Which of 14 crystals that contain germanium has a mean nearest-neighbour distance of 2.2561 Å, within 0.0400 Å? To find out, the mean nearest-neighbour distance was calculated for one candidate after another with PBEsol in VASP 6.6.1. The mean atomic mass was already available for all the candidates and is listed below.

```
candidate     structure  mean atomic mass (u)
GeC                 R3m                  42.3
SiGe           wurtzite                  50.4
CoNiRuGe6          P3m1                  72.7
Pd2Pt2SiGe         Pmmm                 117.3
CaGeN2             R-3m                  35.2
HfGe          rock salt                 125.6
ZrGeN2           P4/mmm                  48.0
Si6GeSnO16           C2                  25.7
ZnGe3O7              C2                  35.9
HfSiGeSnSe8          P2                  85.8
SiGe2Pb             R3m                  95.1
InAg9AuGe            Pm                 112.9
Zr3Co3SiGe2         P-6                  69.3
Ge4Bi3SbSe10         Pm                 101.6
```

The choice of candidates was guided by earlier results for crystals that contain germanium, in which a higher mean atomic mass is mostly accompanied by a larger mean nearest-neighbour distance. The first candidate is SiGe2Pb, and its mean nearest-neighbour distance comes out as 2.4798 Å. The value is above the target, so the next candidate has a lower mean atomic mass. This is CoNiRuGe6 (72.7 u), which gives 2.4335 Å. As this is too high, a crystal with a lower mean atomic mass was needed, and ZrGeN2, at 48.0 u, gives 2.2667 Å. This is within the tolerance, so this crystal is the one that was being looked for.